### Which pressure gives Al3GaIn2N6 (P3m1) the desired lattice parameter a

We ask at which pressure the lattice parameter a of Al3GaIn2N6 (P3m1) reaches 3.2460 Å, within 0.0030 Å. PBE calculations in VASP 6.6.1 answer this. Calculations are available only at 0, 2.5, 5 and 10 GPa.

The first run, at 0 GPa, gives 3.2816 Å. Because pressure usually shortens the lattice parameters, a result that is too high points to 2.5 GPa. That setting gives 3.2640 Å. A straight line through the last two points meets the target near 5.1 GPa. We take 5 GPa, the nearest setting, which gives 3.2475 Å. The tolerance is met, and the search ends here.